The question here is at which biaxial strain in the (0001) plane the density of ZrCdB2O6 (R-3) reaches 4.88 g/cm³, within 0.01 g/cm³, and calculations with PBEsol in SIESTA 5.4.2 are used to answer it. It should be kept in mind that the available settings are restricted to -1, 0, +1 and +2 %, and no calculation can be performed between or beyond them.

The search opens with a run at −1 %, which gives 4.94 g/cm³. It is known that stretching a crystal usually lowers its density. With the current value too high, this fixes the side on which the search must continue, and the run with +1 % returned 4.88 g/cm³. The value is within the tolerance, so the search stops at this point.